### Matching a target band gap within crystals that contain aluminium

We ask which of 13 crystals that contain aluminium has a band gap of 3.050 eV, within 0.200 eV, and calculate the band gap one candidate at a time with G0W0@HSE06 in VASP 6.6.1. The crystal structures stem from an earlier PBEsol relaxation.

We start from the mean atomic mass, which the table gives for each candidate.

| candidate | mean atomic mass (u) |
|---|---|
| AlGaTl2Se4 (I-42m) | 103 |
| ZnAlGaO4 (Imma) | 32 |
| AlCd2AgS4 (I-42m) | 61 |
| MgZnAl2Ga2O8 (Imm2) | 29 |
| Al2AsP (Pmn2_1) | 40 |
| MgAlGaO4 (Imma) | 26 |
| Zn2AlAgS4 (I-42m) | 49 |
| Al2GaInN4 (P3m1) | 37 |
| YAl2InN4 (P3m1) | 39 |
| AlTlSe2 (I4/mcm) | 97 |
| ScAl2InN4 (P3m1) | 34 |
| Al3In2As4P (Imm2) | 64 |
| Al2InBN4 (P3m1) | 29 |

The search draws on earlier results for crystals that contain aluminium, in which the band gap is mostly smaller where the mean atomic mass is higher.

1. The first candidate is AlGaTl2Se4, and its band gap comes out as 1.238 eV.
2. The value falls short, so we move to Al3In2As4P, with a lower mean atomic mass of 64 u. It returns 1.942 eV.
3. The result falls short of the target. We therefore pick Zn2AlAgS4, whose mean atomic mass is lower at 49 u, and obtain 3.586 eV.
4. A linear estimate from the last two results suggests a mean atomic mass of about 54 u. Among those left, AlCd2AgS4 is nearest, at 61 u. Its result is 2.883 eV.

This crystal is the one the search looks for, so it ends here.